The question here concerns Mg4VN4 (P-43m): for what biaxial strain in the (001) plane is its strain normal to the plane equal to 1.53 %, within 0.10 %? I address it with PBEsol, as implemented in Quantum ESPRESSO 7.5. Calculations are available only at the following settings: -2.4, -1.2, +1.2 and +2.4 %.

The run at +1.2 %, with which I began, gives -0.72 %. It is known that a crystal that is stretched in a plane usually gets thinner across it. With the current value too low, this points me towards -1.2 %, where the result is 0.73 %. On a linear estimate from the last two runs, the target lies at about -2.5 %. The next run was therefore at -2.4 %, which is as close as the settings allow, and it gives 1.47 %. With this result inside the tolerance, no further runs are needed. The search took three runs.

I summarise the runs of this section in the table below, keeping the order in which they were done.

| strain (%) | normal strain (%) |
|---|---|
| 1.2 | -0.72 |
| -1.2 | 0.73 |
| -2.4 | 1.47 |